### Which biaxial strain in the (0001) plane gives the target strain normal to the plane in HfNb3WC5 (R3m)

At which biaxial strain in the (0001) plane does the strain normal to the plane of HfNb3WC5 (R3m) reach 0.51 %, to within 0.08 %? Calculations with PBEsol in VASP answer this. Calculations are limited to -1, -0.5, +0.5 and +1 %.

Starting at -1 %, the value comes out at 0.74 %. -0.5 % is tried next because the value so far is too high and a crystal that is stretched in a plane usually gets thinner across it. The result is 0.36 %. No available setting reaches 0.51 % within the tolerance. The target sits between the neighbouring settings -1 % and -0.5 %, and a straight line between their results meets it at about -0.70 %. The nearer of the two is -0.5 %, which gives 0.36 %.